Picking one of the crystals that contain silicon by its effective hole mass

Which crystal should we pick? The candidates are 14 crystals that contain silicon. The goal is an effective hole mass of 0.5 mₑ, within 0.1 mₑ. We compute the effective hole mass of each candidate separately, with GLLB-SC in GPAW. A note on structures. These were relaxed with r2SCAN before the calculations here.

Before we start, here is the band gap of each candidate, taken from earlier calculations.

| candidate | structure | band gap (eV) |
|---|---|---|
| Zn2SiSnO6 | R3 | 4.2 |
| Si22SnC | Amm2 | 0.7 |
| HfSi2GeO8 | P3m1 | 7.4 |
| TaAlSiGeO8 | I-4m2 | 6.4 |
| Si3SnO8 | C2/m | 6.1 |
| Zn4SiGeSn2N8 | P1 | 2.3 |
| Si11Ge | Cm | 0.8 |
| SiSn3O8 | P2/m | 3.7 |
| Si3Sn2C | P321 | 0.9 |
| SiSn | zinc blende | 1.0 |
| Si11Ge5 | Pm | 0.8 |
| Si5Ge | Pmma | 1.0 |
| Si3SnO8 | Cmmm | 6.2 |
| HfSi4GeN8 | Pm | 4.9 |

Among crystals that contain silicon, a larger band gap mostly goes with a larger effective hole mass. This guides our choice.

We begin with SiSn3O8. Its calculated effective hole mass is 1.8 mₑ. Above the target, so the next candidate should have a smaller band gap. Si22SnC, at 0.7 eV, gives 0.3 mₑ. To bring the value up, the next candidate has a larger band gap: SiSn (1.0 eV). The result is 0.1 mₑ. SiSn did not behave as the rule of thumb predicts. Its result lies further from the target. So more than the band gap is at play. On to the next step. Since the value is too low, a crystal with a larger band gap is chosen next. This is Zn4SiGeSn2N8, with 2.3 eV, and it gives 0.5 mₑ. That is our crystal. In total we made four runs.